## Screening crystals of four elements by effective electron mass

Search over 12 crystals of four elements for an effective electron mass of 0.171 mₑ, within 0.040 mₑ. One PBEsol calculation per candidate, run in CP2K 2026.2.

Earlier calculations give the band gap of each candidate:

| candidate | structure | band gap (eV) |
|---|---|---|
| SrZn2AsP | P3m1 | 0.398 |
| Ga6SbAsP4 | Pm | 0.366 |
| NaLaHf2O6 | Fm-3m | 3.068 |
| ZrSiN2O | Cm | 2.764 |
| V2BiSbO8 | P422 | 0.944 |
| LuAl2BiO6 | P4/mmm | 2.521 |
| Sr2ZrTiO6 | Pmm2 | 2.450 |
| Hf2GeSnO8 | P2 | 2.774 |
| ScAl2GaSe6 | R3 | 0.676 |
| LaLuV2O8 | I-4m2 | 2.917 |
| NaPdPSe4 | I4/mcm | 0.644 |
| Ba4Si3GeO12 | P1 | 3.897 |

In earlier results for crystals of four elements, band gap and effective electron mass mostly rise together: a larger band gap goes with a larger effective electron mass. The next candidate is chosen on that basis. NaPdPSe4 is calculated first and gives 0.402 mₑ. To bring the value down, Ga6SbAsP4 is chosen for its smaller band gap (0.366 eV). Result: 0.070 mₑ. A straight line through the last two results puts the target at a band gap of about 0.451 eV. Nearest remaining: SrZn2AsP (0.398 eV), which gives 0.126 mₑ. Outcome of the search: no match. By the guiding rule and the data, the wanted band gap lies between 0.398 eV and 0.644 eV, and no untried candidate has a value between these two. Runs made: three runs. Closest value: 0.126 mₑ, for SrZn2AsP.